## Searching among gold-doped crystals for a given change in volume per atom

Among 11 gold-doped crystals, which one has a change in volume per atom equal to 0.504 %, to within 0.070 %? We answer this by calculating the change in volume per atom of candidates in turn, using EAM in LAMMPS.

The table below gives the distance to the site's neighbours of each candidate, taken from earlier calculations.

\begin{tabular}{lrrr}
\hline
candidate & crystal structure & defect & mean distance to neighbours (Å) \\
\hline
WMo7 & Im-3m & Au-doped, cell of 32 atoms & 2.737 \\
Cu3Pt & Cu3Au type & Au-doped, cell of 32 atoms & 2.580 \\
AlPtMo6 & Pm-3 & Au-doped, cell of 32 atoms & 2.843 \\
FeNiPt2 & P4/mmm & Au-doped, cell of 32 atoms & 2.690 \\
Mo & bcc & Au-doped, cell of 32 atoms & 2.739 \\
Mg2AgPd & Cmmm & Au-doped, +1.2\% biaxial strain in the (110) plane, cell of 32 atoms & 3.078 \\
MgAg & P4/mmm & Au-doped, +1.5\% biaxial strain in the (001) plane, cell of 32 atoms & 3.129 \\
Al2CuAg & P4mm & Au-doped, cell of 32 atoms & 2.807 \\
Al6Ag & R-3 & Au-doped, cell of 28 atoms & 2.860 \\
Fe2Co3Ni3 & Pmmm & Au-doped, cell of 32 atoms & 2.568 \\
Al4CuPt3 & R3 & Au-doped, cell of 32 atoms & 2.691 \\
\hline
\end{tabular}

Among gold-doped crystals, a larger distance to the site's neighbours has mostly gone with a smaller change in volume per atom in earlier results, and this guides which candidate to try. Take Au-doped Al2CuAg first. Its calculated change in volume per atom is -0.019 %. Too low, so a smaller distance to the site's neighbours is wanted. We take Au-doped FeNiPt2 (2.690 Å), which yields 1.768 %. Drawing a straight line through the two most recent results, we expect the target near a distance to the site's neighbours of 2.773 Å. The closest remaining candidate is Au-doped Mo, at 2.739 Å, which yields 0.500 %. This is the crystal we were looking for, so the search ends here.